# Search over biaxial strain in the (0001) plane for a target band gap of AlGe2SbSe5 (P3m1)

Calculations with HSE06@PBE in GPAW are used to find the biaxial strain in the (0001) plane at which the band gap of AlGe2SbSe5 (P3m1) comes to 0.70 eV, within 0.01 eV. The crystal structures had been relaxed with rev-vdW-DF2 before these calculations were made. Calculations can be carried out only at the following settings: -0.8, 0, +0.8 and +1.6 %.

A first run was made at 0 %, giving 0.63 eV. This value is too low, and from a single run the direction of the correction cannot be told, so a second run was made at +0.8 %. It gave 0.71 eV. The tolerance is met, so the search is ended here. Interpolation between the runs places the exact value of 0.70 eV at about +0.700 %.